Which of 10 point defects in crystals that contain arsenic has a change in volume per atom of 1.666 % within 0.100 %? The change in volume per atom is calculated with PBE in VASP, one candidate at a time.

From earlier calculations, the candidates have the following distances to the site's neighbours.

```
candidate    crystal structure                                                               defect  mean distance to neighbours (Å)
TaNbAsP                     Cm                   16.7% Zr, −0.75% biaxial strain in the (010) plane                             2.63
CaNi2As2                I4/mmm                                           Si-doped, cell of 25 atoms                             2.32
AlInAs2                    R3m                                                             7.14% Sn                             2.72
AlGaSbAs                    Cm                                           Cd-doped, cell of 32 atoms                             2.72
AlIn2Sb2As                Imm2  Zn-doped, −4.5% biaxial strain in the (001) plane, cell of 30 atoms                             2.58
Ga4InAs3P2                 R3m                                           Pb-doped, cell of 40 atoms                             2.72
AlGa2As3                  Imm2                                           Sn-doped, cell of 30 atoms                             2.68
Ga5In2As2P5                R3m                                                               25% Se                             2.58
Ga4InAs5                   R3m                                           Sn-doped, cell of 30 atoms                             2.69
CsY2AsC                   P4mm                      8.33% Ca, +1% biaxial strain in the (001) plane                             2.64
```

Previous results for point defects in crystals that contain arsenic link a larger distance to the site's neighbours mostly to a larger change in volume per atom, and the choice is based on this. Zn-doped AlIn2Sb2As comes first and gives -0.025 %. A larger distance to the site's neighbours should raise the result, so AlInAs2 with 7.14% Sn (2.72 Å) is calculated next, giving 1.693 %. It is thus the crystal sought, identified after two runs.